**A search by formation energy among crystals that contain carbon**

The task is to find, among 9 crystals that contain carbon, one with a formation energy of 0.51 eV/atom, within 0.08 eV/atom. Candidates are calculated one by one with PBEsol in VASP 6.6.1. Each candidate has a known volume per atom from earlier work. The values are these:

```
candidate	structure	volume per atom (Å³)
Hf2CN	R-3m	11.788
AlWPC	P3m1	14.995
VMoC2	R-3m	9.468
Nb5C2N3	R-3m	10.727
Si2GeSnPbC3	Cm	15.727
ZnCO3	R-3c	9.349
Si4Ge2PbC3	I-4m2	15.578
In2Ni6C	Fm-3m	11.690
NbVSiC	R3m	12.628
```

Among crystals that contain carbon, earlier results link the two properties. When the volume per atom is larger, the formation energy is mostly higher. The choice follows this. In2Ni6C is calculated first. It gives -0.17 eV/atom. Since the result is too low, the next candidate has a larger volume per atom. This is NbVSiC, with 12.628 Å³. Its result: -0.47 eV/atom. The result for NbVSiC moved away from the target. This goes against the rule of thumb. So the volume per atom is not all that counts. The search goes on. Since the result is too low, the next candidate has a larger volume per atom. This is Si4Ge2PbC3, with 15.578 Å³. Its result: 0.51 eV/atom. This is the crystal that was sought.